The aim was to find, among 12 zinc vacancies, one whose defect formation energy is 4.4 eV to within 0.1 eV, calculating candidates one after another with SevenNet-l3i5 in SevenNet.

The table below lists the outward shift of the neighbours of each candidate, as known from earlier calculations.

```json
[
  {"candidate": "Zn2Cd3SeS4", "crystal structure": "R3m", "defect": "Zn vacancy (next to 3 S and 1 Se), cell of 29 atoms", "mean outward shift of neighbours (Å)": 0.0},
  {"candidate": "MgZn7O8", "crystal structure": "P3m1", "defect": "Zn vacancy (site 4 of 7), cell of 47 atoms", "mean outward shift of neighbours (Å)": 0.3},
  {"candidate": "Zn4TeSeS2", "crystal structure": "Pm", "defect": "Zn vacancy (site 2 of 4), cell of 31 atoms", "mean outward shift of neighbours (Å)": -0.1},
  {"candidate": "Zn2Cd2TeS3", "crystal structure": "Pmm2", "defect": "Zn vacancy (next to 2 S and 2 Te), cell of 31 atoms", "mean outward shift of neighbours (Å)": -0.1},
  {"candidate": "Mg3ZnO4", "crystal structure": "Cmmm", "defect": "Zn vacancy, −1% biaxial strain in the (001) plane, cell of 31 atoms", "mean outward shift of neighbours (Å)": 0.1},
  {"candidate": "Zn2SiO4", "crystal structure": "I-42d", "defect": "Zn vacancy, cell of 27 atoms", "mean outward shift of neighbours (Å)": 0.1},
  {"candidate": "ZnSiP2", "crystal structure": "I-42d", "defect": "Zn vacancy, cell of 31 atoms", "mean outward shift of neighbours (Å)": -0.2},
  {"candidate": "Zn3Cd2SeS4", "crystal structure": "R3m", "defect": "Zn vacancy (next to 4 S), cell of 39 atoms", "mean outward shift of neighbours (Å)": 0.0},
  {"candidate": "MgZn2O3", "crystal structure": "P3m1", "defect": "Zn vacancy (site 2 of 4), cell of 35 atoms", "mean outward shift of neighbours (Å)": 0.4},
  {"candidate": "MgZn3O4", "crystal structure": "P3m1", "defect": "Zn vacancy (site 4 of 6), cell of 47 atoms", "mean outward shift of neighbours (Å)": 0.4},
  {"candidate": "Cu2ZnSnS4", "crystal structure": "I-4", "defect": "Zn vacancy, cell of 31 atoms", "mean outward shift of neighbours (Å)": -0.1},
  {"candidate": "ZnHgSeS", "crystal structure": "R3m", "defect": "Zn vacancy, cell of 27 atoms", "mean outward shift of neighbours (Å)": 0.1}
]
```

Earlier results for zinc vacancies show that those with a larger outward shift of the neighbours mostly have a higher defect formation energy, which guides the choice among these candidates.

1. The search began with the Zn vacancy in MgZn7O8, with a result of 5.0 eV.
2. The result exceeds the target, so the next choice was the Zn vacancy in Mg3ZnO4, with its smaller outward shift of the neighbours of 0.1 Å. It gives 4.4 eV.

This lies within the tolerance around the target of 4.4 eV, so this crystal is the one sought, found after two runs.